This section searches 12 crystals that contain bismuth for a density of 8.40 g/cm³ within 0.20 g/cm³, calculating one candidate after another with MACE-MPA-0 in MACE. The mean atomic mass of each candidate is already known and is listed below.

| candidate | structure | mean atomic mass (u) |
|---|---|---|
| Ca2TaBiO6 | C2/m | 57 |
| Zr2GaBiTe2 | P-4m2 | 119 |
| Bi2TeO2 | I4/mmm | 116 |
| Au10SnBi | C2 | 191 |
| InBi | NiAs type | 162 |
| Na2Bi2S3O | Imm2 | 72 |
| ErBi | rock salt | 188 |
| LuSc2BiO6 | R32 | 57 |
| KZr2BiO6 | Pmm2 | 53 |
| CsNa2Bi | Heusler | 97 |
| BiSbTe3 | C2/m | 143 |
| LaBi2 | Cmce | 186 |

For crystals that contain bismuth, earlier results indicate that the density is mostly higher where the mean atomic mass is higher. The search uses this as a guide. Starting with Au10SnBi, the calculated density is 16.27 g/cm³. Since the value lies above the target, KZr2BiO6 is chosen for its lower mean atomic mass of 53 u. It yields 5.79 g/cm³. A straight line through the last two results puts the target at a mean atomic mass of about 87 u. Of the crystals left, CsNa2Bi comes nearest, with 97 u, and gives 4.55 g/cm³. The result for CsNa2Bi does not follow the rule of thumb and moves away from the target. The mean atomic mass alone does not govern the outcome. The search continues. Since the value lies below the target, InBi is chosen for its higher mean atomic mass of 162 u. It yields 8.46 g/cm³. With this result the crystal matches the target of 8.40 g/cm³ within the tolerance, and the search stops.